For NbC (rock salt), we look for the biaxial strain in the (001) plane that gives a density of 8.12 g/cm³, to within 0.02 g/cm³. Each run is a PBEsol calculation in Quantum ESPRESSO 7.5. Only the settings -1.6, -0.8, 0, +0.8 and +1.6 % are open to calculation, and no values in between can be tried.

The first run, at -0.8 %, gives 8.02 g/cm³.

So far the value is too low. Physics gives a clear hint here: stretching a crystal usually lowers its density. Following that hint, we move to -1.6 % and obtain 8.13 g/cm³.

This is within the tolerance, and the search ends here after two runs.